## Choosing shear strain between [010] and [100] to set the mean nearest-neighbour distance of Hf2TaNbC4 (C2/m)

Question: what shear strain between [010] and [100] gives Hf2TaNbC4 (C2/m) a mean nearest-neighbour distance of 2.2462 Å, within 0.0010 Å? The runs below use PBE as implemented in the unnamed code. Available settings: 0, +1.12, +2.25 and +3.38 %. Calculations at other settings are not possible.

My first run is at 0 %. It gives 2.2632 Å.

My first run used the setting at one end of the range, and its result came out too high. That leaves only settings on one side, so I ran +1.12 % next, which gives 2.2562 Å.

Fitting a straight line to the last two runs, I expect the target near +2.7 %. The run at +2.25 %, the nearest option, gives 2.2468 Å.

This result lies within the tolerance of the target, and I stop after three runs.